The task was to find the pressure at which the lattice parameter a of HfN (rock salt) reached 4.4760 Å, within 0.0030 Å. This was determined with PBEsol calculations in VASP. Only the settings 0, 3, 6 and 12 GPa were available for runs.

A first calculation at 0 GPa returned 4.4904 Å. It was known that pressure usually shortens the lattice parameters. As the current value was too high, the search moved to 3 GPa, which gave 4.4754 Å. That value lay within the tolerance, and the search was closed. An interpolation between the runs put exactly 4.4760 Å at approximately 2.88 GPa.